Calculations with HSE06@PBE in GPAW 26.7.0 are used to find the biaxial strain in the (0001) plane at which KBiTe2 (R-3m) has a band gap of 1.66 eV. A deviation of up to 0.01 eV is accepted. The crystal structures were relaxed beforehand with PBE. The available settings are -0.8, 0, +0.8 and +1.6 %, and no others can be run.

Starting at 0 %, the calculation gives 1.56 eV. Too low so far. To learn the direction, a second run is made at -0.8 %, giving 1.66 eV. That meets the target within the tolerance, so the search finishes with two runs.